For a set of 15 crystals that contain nickel, a candidate with a density of 5.092 g/cm³, within 0.200 g/cm³, was sought. The calculations were performed with the unnamed plane-wave code and r2SCAN, one candidate at a time.

The mean atomic mass of each candidate, which is already known, is listed in the following table.

```
candidate,structure,mean atomic mass (u)
CaNiCl3,cubic perovskite,41
CoNi3Si4,Pm,43
La7Ni3,P6_3mc,115
NiPdSn,I4/mmm,95
TaNiGe,P6_3mc,104
Mn4Al4CoNi3Si4,P-43m,42
AlNiAgPt,F-43m,97
Al2NiRh,P4/mmm,54
NiCuPd4Sn2,Pmmm,98
MnFe2Co2Ni7,P2/m,58
LaNi2SiPb,I4mm,98
NiCu3,Cmmm,62
Ni3Cu,Cu3Au type,60
Ni2Si,antifluorite,48
Ni4Sn2BiSb,I4/mmm,100
```

Among crystals that contain nickel, a higher mean atomic mass has been found in earlier results to go mostly with a higher density, and the selection was guided accordingly.

The first candidate was NiCuPd4Sn2, for which a density of 10.789 g/cm³ was obtained. A crystal with a lower mean atomic mass was required, since the result was too high. For CaNiCl3, with 41 u, the calculation yielded 3.351 g/cm³. Fitting a straight line to the last two results pointed to a mean atomic mass of about 54 u. Next was Al2NiRh, with 54 u, the nearest available. Result: 7.149 g/cm³. A straight line through the last two results put the target at a mean atomic mass of about 47 u. Of the candidates left, Ni2Si came nearest, at 48 u, and gave 6.628 g/cm³. This result is too high, so a crystal with a lower mean atomic mass was chosen next: Mn4Al4CoNi3Si4, whose mean atomic mass is 42 u. It gave 6.365 g/cm³. The search did not yield the wanted crystal. According to the rule followed and the results collected, its mean atomic mass should lie between 41 u and 42 u. No candidate that remains untried has a mean atomic mass in this interval. The closest result was obtained for Mn4Al4CoNi3Si4, for which 6.365 g/cm³ was computed.